### Search for the strain along [001] under uniaxial stress that gives RuSn2 (I4/mcm) a target density of states near the Fermi level

At which strain along [001] under uniaxial stress does RuSn2 (I4/mcm) have a density of states near the Fermi level of 0.72 states/eV per atom? A deviation of up to 0.01 states/eV per atom is accepted. The search uses LAK calculations run in VASP. Structures were not relaxed in this step. They had been relaxed beforehand with PBEsol. No runs can be made at settings other than -3, -2, -1 and 0 %.

Run 1: -1 %. Result: 0.62 states/eV per atom.
The value falls short of the target. One result does not fix the direction. A second run at 0 % yields 0.58 states/eV per atom.
The last two results define a straight line. It meets the target near -3.5 %. The next run is at -3 %, the nearest available setting, and gives 0.72 states/eV per atom.
The condition is fulfilled. No further runs are needed.

All runs from this protocol are collected in the following table. They appear in the order of execution.

| strain (%) | DOS within 0.2 eV of the Fermi level (states/eV per atom) |
|---|---|
| -1 | 0.62 |
| 0 | 0.58 |
| -3 | 0.72 |